The strain along [110] under uniaxial stress is sought at which RuO2 (rutile) has a volume per atom of 10.241 Å³, with a tolerance of 0.005 Å³. Calculations with PBEsol in the unnamed plane-wave code decide the question. Calculations are available only at the following settings: -0.5, 0, +0.5 and +1 %.

Starting at +0.5 %, the result is 10.313 Å³. The current result is too high, and stretching a crystal usually gives it more volume. The search therefore moves to 0 %. Result: 10.278 Å³. The linear estimate based on the last two runs is -0.53 %. At -0.5 %, the nearest setting available, the result is 10.244 Å³. The result, 10.244 Å³ at -0.5 %, lies within the tolerance. The search ends after three runs.